Which of 13 crystals of space group I4/m has a maximum zone-centre phonon frequency without LO shift of 300.38 cm⁻¹, within 20.00 cm⁻¹? We calculate the maximum zone-centre phonon frequency without LO shift one candidate at a time with PET-OMat-S in UPET 0.3.1. The table shows the mean nearest-neighbour distance of every candidate, taken from earlier calculations.

| candidate | mean nearest-neighbour distance (Å) |
|---|---|
| Nb5S4 | 2.54 |
| Ca2HfPbO6 | 2.16 |
| Sr2MgWO6 | 2.10 |
| Cu4Pd | 2.56 |
| In2Te5 | 2.89 |
| Ca2TaSbO6 | 2.12 |
| Sr2MnTeO6 | 2.11 |
| Li6NCl3 | 2.09 |
| ZrTi4N5 | 2.10 |
| Sr2PtTeO6 | 2.18 |
| V5CN4 | 2.02 |
| Zr5CN4 | 2.30 |
| Ta4NbC4 | 2.14 |

The search relies on earlier results for crystals of space group I4/m, in which a larger mean nearest-neighbour distance mostly comes with a lower maximum zone-centre phonon frequency without LO shift.

The first candidate is Sr2MgWO6, and its maximum zone-centre phonon frequency without LO shift comes out at 810.98 cm⁻¹.

To bring the value down, we take Cu4Pd, a crystal with a larger mean nearest-neighbour distance of 2.56 Å. The result is 218.23 cm⁻¹.

By linear estimate from the last two results, the target lies near a mean nearest-neighbour distance of 2.50 Å. The closest remaining candidate, Nb5S4 at 2.54 Å, gives 361.26 cm⁻¹.

After three runs, the search stops here. The results point to a mean nearest-neighbour distance between 2.54 Å and 2.56 Å for the wanted crystal, yet no untried candidate lies in that interval. The nearest value comes from Nb5S4, with 361.26 cm⁻¹.